Which biaxial strain in the (0001) plane gives Al2GaN3 (P3m1) a mean nearest-neighbour distance of 1.8742 Å, within 0.0010 Å, is the question here, and calculations with PBEsol in Quantum ESPRESSO settle it. Runs are available at -3, -2, -1 and 0 % and at no other settings.

Starting at 0 %, we find 1.9011 Å. The value so far is too high. Since stretching a crystal usually moves its atoms apart, the search moves to −2 %, which gives 1.8849 Å. A linear estimate places the target at about −3.3 %. Taking the nearest available setting, −3 %, we obtain 1.8746 Å. This meets the target of 1.8742 Å within the tolerance, so no further runs are needed.